### Finding the biaxial strain in the (001) plane at which AlNi (CsCl type) has the desired strain normal to the plane

At what biaxial strain in the (001) plane does the strain normal to the plane of AlNi (CsCl type) reach 1.35 %, within 0.20 %? This is determined by calculations with PBEsol in GPAW. Only the settings -1.5, -0.75, +0.75 and +1.5 % are available for runs.

The initial run at -1.5 % gives a value of 2.39 %.
The value obtained is too high. Physically, a crystal that is stretched in a plane usually gets thinner across it. The search accordingly proceeds to +0.75 %, with a result of -1.12 %.
Drawing a straight line through the last two results places the target at about -0.83 %. The run is made at -0.75 %, the nearest setting, and gives 1.21 %.
This is within the tolerance, and the search ends here.